This report covers a search among 8 films with (110) faces for an electron affinity of 3.415 eV within 0.090 eV. Each candidate is calculated separately with HSE06@PBE in GPAW. The crystal structures were relaxed with PBE beforehand. For each candidate, the band gap from earlier calculations is as follows.

| candidate | crystal structure | film | band gap (eV) |
|---|---|---|---|
| MgSe(110) | rock salt | 5.8 Å | 0.97 |
| KCl(110) | CsCl type | 16.3 Å | 5.48 |
| Na4H3F(110) | P4/mmm | 7.2 Å | 4.34 |
| MgO(110) | rock salt | 7.5 Å | 3.46 |
| KNaCl2(110) | – | 8 Å, K at the surface | 5.58 |
| AlN(110) | zinc blende | 10.9 Å | 3.79 |
| BaSrO2(110) | P4/mmm | 5.4 Å | 3.00 |
| CsAu(110) | CsCl type | 15.5 Å | 1.54 |

Earlier results for films with (110) faces show that those with a larger band gap mostly have a smaller electron affinity. This guides the choice of candidates.

1. Na4H3F(110) is calculated first and gives 0.723 eV.
2. This is too low, so a crystal with a smaller band gap is next: MgSe(110), with 0.97 eV. It gives 4.183 eV.
3. A straight line through the two latest points meets the target near a band gap of 1.72 eV, so CsAu(110) (1.54 eV) is chosen. Result: 2.357 eV.

Status after three runs: no crystal found. The results and the search rule place the band gap of the wanted crystal between 0.97 eV and 1.54 eV, and no remaining candidate has a band gap there. Closest so far: MgSe(110), with 4.183 eV.